Among 10 crystals of three elements, the search looks for one with an effective hole mass of 2.4 mₑ, within 0.1 mₑ. Each candidate is calculated separately with PBEsol+D3 in SIESTA.

Values of the minimum direct gap, known from earlier calculations, are available for every candidate:

```json
[
  {"candidate": "CaSn2O5", "structure": "C2/c", "minimum direct gap (eV)": 1.59},
  {"candidate": "In4Se3S", "structure": "C2/m", "minimum direct gap (eV)": 0.40},
  {"candidate": "CaCO3", "structure": "R-3c", "minimum direct gap (eV)": 4.98},
  {"candidate": "Cd2TeSe", "structure": "Pmn2_1", "minimum direct gap (eV)": 0.52},
  {"candidate": "Mg5Se2S3", "structure": "R3m", "minimum direct gap (eV)": 2.70},
  {"candidate": "MgCd2S3", "structure": "P3m1", "minimum direct gap (eV)": 1.72},
  {"candidate": "In3Se2S", "structure": "Cm", "minimum direct gap (eV)": 0.37},
  {"candidate": "GaCuTe2", "structure": "I-42d", "minimum direct gap (eV)": 0.48},
  {"candidate": "MgZnSe2", "structure": "R3m", "minimum direct gap (eV)": 1.81},
  {"candidate": "GaAgTe2", "structure": "I-42d", "minimum direct gap (eV)": 0.39}
]
```

Earlier results for crystals of three elements show that those with a larger minimum direct gap mostly have a larger effective hole mass. The search uses this to choose the next candidate.

The first candidate is In3Se2S, with an effective hole mass of 0.1 mₑ.

Too low. The next candidate, CaCO3, has a larger minimum direct gap of 4.98 eV and gives 2.3 mₑ.

This crystal meets the target of 2.4 mₑ, found after two runs.